This search goes through 11 crystals that contain titanium to find one with a density of states near the Fermi level of 1.250 states/eV per atom, within 0.040 states/eV per atom. The density of states near the Fermi level is calculated for one candidate at a time, using PBEsol in Quantum ESPRESSO.

Here are the candidates with their known mean atomic mass:

```
candidate     structure  mean atomic mass (u)
Hf2Ti2NbC5         Imm2                 60.57
TiNbCN              R3m                 41.70
TiPdSi            P-62m                 60.79
TiNbAsC             R3m                 56.93
Ti3CrN4           Pm-3m                 31.45
Ti4Pd3Ir         P4/mmm                 87.87
HfTiSi             Cmcm                 84.81
TiTa2       cubic Laves                136.59
TiNi2Cu             R3m                 57.20
TiNb2N3          I4/mmm                 45.95
TiMo3             Pm-3n                 83.93
```

The choice is guided by a trend seen in earlier results for crystals that contain titanium: the ones with a higher mean atomic mass mostly have a higher density of states near the Fermi level. Starting with Ti4Pd3Ir, we get 1.302 states/eV per atom. That is too high, so we pick a crystal with a lower mean atomic mass next: HfTiSi, whose mean atomic mass is 84.81 u. It gives 1.238 states/eV per atom. This crystal meets the target of 1.250 states/eV per atom within the tolerance, and the search ends.